The task is to find a crystal with a formation energy of -1.354 eV/atom, within 0.060 eV/atom, among 10 crystals that contain lithium. The formation energy of each candidate is computed separately with AM05 in Quantum ESPRESSO. From earlier calculations, the candidates have the following mean nearest-neighbour distance:

| candidate | structure | mean nearest-neighbour distance (Å) |
|---|---|---|
| LiInO | P4/mmm | 2.16 |
| BaCaLi2Sb2 | P-3m1 | 2.99 |
| Li8S3O | Pm-3m | 2.25 |
| Li3Si | Cu3Au type | 2.77 |
| LiOsO3 | R-3c | 1.92 |
| LiNbO3 | cubic perovskite | 2.13 |
| BaLiP | P-6m2 | 2.81 |
| BaLiSb | P-6m2 | 3.05 |
| CaLiP | P-62m | 2.74 |
| LiNbO3 | R3m | 1.90 |

In earlier results for crystals that contain lithium, crystals with a larger mean nearest-neighbour distance mostly have a higher formation energy. This rule, which applies to crystals that contain lithium, directs the search.

1. A first calculation, for Li3Si, yields a formation energy of -0.060 eV/atom.
2. This result is too high. A crystal with a smaller mean nearest-neighbour distance is tried next. That is LiNbO3 (R3m), with a mean nearest-neighbour distance of 1.90 Å. It gives -2.465 eV/atom.
3. The line through the two most recent results reaches the target near a mean nearest-neighbour distance of 2.30 Å. We take Li8S3O (2.25 Å) and obtain -1.334 eV/atom.

Li8S3O meets the target with -1.334 eV/atom. The search took three runs.